The band gap of Li2S (antifluorite) should come to 3.63 eV (tolerance 0.04 eV). The share of S replaced by Se is varied, and each setting is calculated with revPBE in GPAW 26.7.0. The crystal structures were relaxed beforehand with PBEsol. The available settings are 0, 25, 50, 75 and 100 %, and no others can be run.

At 75 % the result is 3.80 eV. Too high so far, and one run does not show which way to go. A second run at 50 % gives 3.95 eV.

That step made things worse, so the search turns round to 100 %. Result: 3.64 eV. Target reached, and the search ends after three runs.